**Reaching a target lattice parameter a for CdS (wurtzite) by adjusting the pressure**

Our task concerns CdS (wurtzite). We look for the pressure at which its lattice parameter a is 4.068 Å, within 0.006 Å. The calculations use PBEsol and run in VASP 6.6.1. Only the following settings can be chosen for a run: 0, 1.5, 3, 4.5 and 6 GPa.

First we try 0 GPa. We obtain 4.130 Å.

The current value is too high. Here the physics helps, since pressure usually shortens the lattice parameters. The next setting is therefore 3 GPa. It gives 4.069 Å.

This result is within the tolerance. No more runs are needed.